The aim was to find the pressure at which the Fermi velocity of GeSn (I-4m2) came to 12.79 ×10⁵ m/s, within 0.03 ×10⁵ m/s. The runs used PBEsol in VASP 6.6.1. Only a fixed set of settings was available for the simulations: 0, 2, 4 and 6 GPa.

Starting at 0 GPa, the calculation returned 12.55 ×10⁵ m/s. Since the first run, at one end of the settings, had landed too low, the remaining candidates all lay on one side of it. The calculation at 4 GPa followed and returned 13.03 ×10⁵ m/s. According to a linear estimate from the last two points, the target lay at about 2.0 GPa. The run at 2 GPa, the nearest setting, gave 12.81 ×10⁵ m/s. At 2 GPa, with 12.81 ×10⁵ m/s, the target of 12.79 ×10⁵ m/s was met. The search took three runs.